**Which biaxial strain in the (0001) plane gives ScAlN2 (P3m1) the Debye temperature we want?**

Using PBEsol in Quantum ESPRESSO, I look for the biaxial strain in the (0001) plane at which the Debye temperature of ScAlN2 (P3m1) equals 611.67 K, within 3.00 K. You can choose among 0, +0.8, +1.6 and +2.4 %, since these are the settings at which runs can be done.

My first run, at 0 %, gives 621.30 K. Because the first setting was already the last one available in its direction, a value that is too high leaves me with one side to search. I pick +1.6 % and obtain 568.94 K. Since 0 % and +1.6 % bracket the target, my next run is at +0.8 %, in between. It yields 604.09 K. Neither 0 % nor +0.8 % gives a result within the tolerance, although they are neighbours and 611.67 K lies between their results. There is no setting in between to try. The closest is +0.8 %, at 604.09 K, and a straight line between the two results suggests about +0.45 %.

The table below lists all the runs I have just described, in the order in which I made them.

```json
[
  {"strain (%)": 0, "elastic Debye temperature (K)": 621.30},
  {"strain (%)": 1.6, "elastic Debye temperature (K)": 568.94},
  {"strain (%)": 0.8, "elastic Debye temperature (K)": 604.09}
]
```